### Finding the strain along [001] under uniaxial stress that gives Cu3Au (Cu3Au type) the wanted Fermi velocity

For Cu3Au (Cu3Au type), we look for the strain along [001] under uniaxial stress at which the Fermi velocity comes to 8.43 ×10⁵ m/s, allowing 0.01 ×10⁵ m/s either way. We use PBE in FLEUR for each calculation. A different method, PBEsol, was used earlier to relax the crystal structures. The available settings are 0, +1, +2 and +3 %, and runs can only be done at these values.

We start at 0 % and get 8.52 ×10⁵ m/s.

Here is what we know so far: the first run used the end of the range, and its value is too high. The remaining settings all lie on one side of it. Trying +2 % next, we get 8.32 ×10⁵ m/s.

A straight line through the last two runs reaches the target at about +0.9 %. The nearest setting available is +1 %, and it gives 8.43 ×10⁵ m/s.

That is close enough to the target of 8.43 ×10⁵ m/s, so the search stops here after three runs.

Here are all the runs from this walkthrough, shown in the order we ran them.

| strain (%) | mean Fermi velocity (×10⁵ m/s) |
|---|---|
| 0 | 8.52 |
| 2 | 8.32 |
| 1 | 8.43 |